Finding the pressure that gives KAgIBr (R3m) a chosen density

The aim here is to find the pressure that gives KAgIBr (R3m) a density of 4.570 g/cm³, within 0.020 g/cm³. All runs use PBE, in VASP 6.6.1. The available runs are limited to 0, 0.5, 1 and 1.5 GPa.

Starting at 0 GPa, the value is 4.340 g/cm³. The result so far is too low. Since pressure raises the density, the next setting is 0.5 GPa. It gives 4.456 g/cm³.

A straight line through the last two points crosses the target at about 0.99 GPa. The run at 1 GPa, the nearest setting, gives 4.557 g/cm³. The result is close enough to the target. The search took three runs.